In this exercise, the Debye temperature of 9 crystals of space group C2/m is calculated one at a time with PBE in VASP 6.6.1 until one comes within 20.0 K of 500.6 K. For each candidate, the mean nearest-neighbour distance was obtained in earlier calculations. The values are collected here.

```
candidate    mean nearest-neighbour distance (Å)
Mg4SiSnO8                                   1.91
Hf6C5                                       2.25
MnCdO2                                      2.24
Mg4ZnSe5                                    2.72
Mg3Sn2PbSe6                                 2.85
K4AgAuBi2                                   3.22
Mg4ZnO5                                     2.12
Mg4ZnS5                                     2.59
Y2ScInN4                                    2.35
```

Earlier results for crystals of space group C2/m show that those with a larger mean nearest-neighbour distance mostly have a lower Debye temperature, and this guides the choice.

Starting with K4AgAuBi2, the result is 121.6 K.

Too low. A smaller mean nearest-neighbour distance is needed, so Y2ScInN4 (2.35 Å) is next, giving 563.8 K.

From a linear estimate based on the last two results, the target lies near a mean nearest-neighbour distance of 2.47 Å. We take Mg4ZnS5 (2.59 Å) and get 509.4 K.

Since the result lies within the tolerance, the search is over and this crystal is the one sought.